To find the biaxial strain in the (001) plane that gives GeSnO4 (Cmmm) a band gap of 0.82 eV within 0.02 eV, I ran WC calculations in FLEUR. These values rest on structures relaxed with PBEsol. The available settings for runs are -2, -1, 0, +1 and +2 %, and no others.

I started at +2 %, which gives 0.74 eV. With the first run at the limit of the range giving a value that was too low, every remaining setting lies on one side of it. Next in line was +1 %, which gave 0.82 eV. This lies within the tolerance of the target, which ends the search.